## Target band gap of GaAs (zinc blende): determination of the biaxial strain in the plane normal to [111]

The biaxial strain in the plane normal to [111] is sought at which GaAs (zinc blende) has a band gap of 0.55 eV within 0.01 eV. Each run is an LDA calculation in the unnamed plane-wave code. Runs can be performed at -2.5, -2.08, -1.67, -0.83, -0.42, 0, +0.42, +0.83, +2.08 and +2.5 % and at no other setting.

The search begins at 0 %, giving 0.49 eV.

The result falls short of the target, and one run cannot show the way, so a run at −2.5 % follows. It yields 0.61 eV.

The results at −2.5 % and 0 % bracket the target. A run at −0.83 %, between them, gives 0.55 eV.

The result is within the tolerance, so the search stops here, after three runs.